The question here is which of 14 crystals that contain molybdenum reaches a density of states near the Fermi level of 0.68 states/eV per atom, give or take 0.04 states/eV per atom. We calculated the density of states near the Fermi level one candidate at a time, using OFR2 in VASP. The geometries were relaxed first, using r2SCAN, and then kept fixed for these calculations. For every candidate the mean atomic mass is already known, and we list it here.

```
candidate  structure  mean atomic mass (u)
Ba2MoO4       I4/mmm                 62.09
Ti2Mo         I4/mmm                 63.89
TaIr2Mo5       P-4m2                130.64
Nb2Cr3Mo        R-3m                 72.96
MoN         P6_3/mmc                 54.98
Nb2Fe3Mo        R-3m                 74.88
Nb3Mo           Cmcm                 93.67
Nb2Mo         I4/mmm                 93.92
Ti3MoSi4          Pm                 43.99
Nb2Co3Mo        R-3m                 76.43
Ta3WMo2       P4/mmm                153.10
ZrMo3CN3        P3m1                 54.14
Cr2Mo2C3        C2/m                 47.42
MoP2            C2/m                 52.63
```

For crystals that contain molybdenum, a higher mean atomic mass usually goes along with a higher density of states near the Fermi level, based on earlier results. This helped us choose the next candidate. We started with Nb2Cr3Mo, which gives 1.16 states/eV per atom. The result is too high. Ti3MoSi4, with a mean atomic mass of 43.99 u, is a candidate with a lower mean atomic mass, and it gives 0.58 states/eV per atom. A linear estimate based on the last two results gives a mean atomic mass of about 48.98 u. Of the remaining crystals, Cr2Mo2C3 is closest at 47.42 u, and its result is 0.69 states/eV per atom. This crystal fits the target of 0.68 states/eV per atom, and the search ends after three runs.